The aim was to find which of 14 crystals of three elements had a refractive index of 2.957, within 0.030. The refractive index was calculated for one candidate at a time with PBEsol in Quantum ESPRESSO.

The minimum direct gap of each candidate was known from earlier calculations and is listed below.

<table>
<tr><th>candidate</th><th>minimum direct gap (eV)</th></tr>
<tr><td>Mg3ZnO4 (Pm-3m)</td><td>3.40</td></tr>
<tr><td>LaAlO3 (Imma)</td><td>3.79</td></tr>
<tr><td>KNbO3 (P4mm)</td><td>2.43</td></tr>
<tr><td>BaPbF6 (R-3m)</td><td>3.05</td></tr>
<tr><td>Al4AsP3 (P-4m2)</td><td>1.35</td></tr>
<tr><td>BaLiH3 (cubic perovskite)</td><td>2.40</td></tr>
<tr><td>YHO2 (Pnma)</td><td>4.92</td></tr>
<tr><td>MgGeN2 (R-3m)</td><td>2.82</td></tr>
<tr><td>LiAlC (half-Heusler)</td><td>3.36</td></tr>
<tr><td>Al2CO (P-6m2)</td><td>1.78</td></tr>
<tr><td>GaCuO2 (P6_3/mmc)</td><td>1.71</td></tr>
<tr><td>Al2GaN3 (I4/mmm)</td><td>3.48</td></tr>
<tr><td>ScAl5N6 (C2/m)</td><td>3.18</td></tr>
<tr><td>ZrHf3O8 (P-4m2)</td><td>4.37</td></tr>
</table>

Earlier results for crystals of three elements showed that those with a larger minimum direct gap mostly had a lower refractive index. This trend guided the choice of candidates.

Candidate 1, BaLiH3, gave a refractive index of 2.307.

Too low. A smaller minimum direct gap was sought, and Al4AsP3, at 1.35 eV, gave 2.943.

It matched 2.957 within the tolerance, which identified it as the crystal looked for. The search took two runs.